At which biaxial strain in the (0001) plane does the Fermi velocity of La (hcp) come to 3.66 ×10⁵ m/s, to within 0.01 ×10⁵ m/s? Calculations with revPBE+SOC in FLEUR are used to answer this. All structures used here were previously relaxed with LDA. Calculations are available only at the following settings: 0, +1, +2 and +3 %.

The initial setting is 0 %, and the corresponding result is 3.77 ×10⁵ m/s.

At the extreme setting used first, the value was too high. This leaves only the settings on one side to be tried. The run at +2 % gives 3.66 ×10⁵ m/s.

The deviation from the target is within the tolerance, and the search stops here.